### Search over strain along [001] under uniaxial stress for a target transverse strain of ScAl2InN4 (I-4)

At which strain along [001] under uniaxial stress does the transverse strain of ScAl2InN4 (I-4) reach -0.5 %, within 0.1 %? PBEsol calculations in the unnamed code are used to find out. No settings other than -2.4, -1.2, +1.2 and +2.4 % can be run.

Starting from -1.2 % gives 0.5 %. The value so far is too high. Since a crystal that is stretched in one direction usually shrinks across it, the next run uses +2.4 %, which gives -0.9 %. A straight line through the two latest results crosses the target at roughly +1.4 %. With +1.2 % as the nearest available setting, the run gives -0.5 %. The run at +1.2 % gives -0.5 %, which is close enough to -0.5 %. In total, three runs were needed.